The volume per atom of HgZnTe2 (R3m) is to be brought to 31.422 Å³, within 0.080 Å³, by adjusting the biaxial strain in the (0001) plane. Each run is a PET-MAD-S 1.6 calculation in UPET 0.3.1. Calculations are available at the following settings only: -1.2, 0, +1.2 and +2.4 %.

The initial run is made at 0 % and gives 31.900 Å³. The value so far is too high. Since stretching a crystal usually gives it more volume, the next setting is -1.2 %, which gives 31.383 Å³. This falls within the tolerance of the target, so the search ends. By interpolation between runs, the setting for exactly 31.422 Å³ is roughly -1.11 %.